**Finding the biaxial strain in the (0001) plane that gives KNbSe2 (P6_3/mmc) a target maximum zone-centre phonon frequency without LO shift**

We want the maximum zone-centre phonon frequency without LO shift of KNbSe2 (P6_3/mmc) to come to 309.14 cm⁻¹, give or take 0.70 cm⁻¹, and we look for the biaxial strain in the (0001) plane that does this. Each run is a PBE calculation in VASP. The available settings are -3, -2, -1 and 0 %, and no others can be used for a run.

At 0 %, the starting point, the result is 296.16 cm⁻¹. The first run used a setting at one end of the range, and its value came out too low. That leaves only settings on one side, so the next run uses -1 %, which gives 300.74 cm⁻¹. Drawing a straight line through the last two points, we expect the target at about -2.8 %. At -3 %, the nearest setting we can use, the result is 309.31 cm⁻¹. Since this lies within the tolerance, we stop here.